We want to find, among 12 crystals of space group R-3m, one whose mean nearest-neighbour distance is 2.52 Å to within 0.03 Å. Each candidate is calculated in turn with rev-vdW-DF2 in VASP. Below, each candidate is shown with its mean atomic mass, known beforehand.

| candidate | mean atomic mass (u) |
|---|---|
| CrPC | 31.7 |
| NiBr2 | 72.8 |
| Ga4Te5Se | 99.6 |
| HfNCl | 76.0 |
| Ge2SeS | 64.1 |
| In4Se3 | 99.5 |
| Sc2TeSe2 | 75.1 |
| FePC | 32.9 |
| O | 16.0 |
| PtSe | 137.0 |
| PdBrCl | 73.9 |
| CoI2 | 104.2 |

To pick candidates, we rely on what earlier results for crystals of space group R-3m show: those with a higher mean atomic mass mostly also have a larger mean nearest-neighbour distance.

Starting with Sc2TeSe2, the mean nearest-neighbour distance is 2.70 Å.

The target lies below this value. The next crystal should have a lower mean atomic mass, and NiBr2, at 72.8 u, is chosen. Its result is 2.53 Å.

Since the result agrees with the target value, 2.52 Å, within the tolerance, this is the crystal we wanted.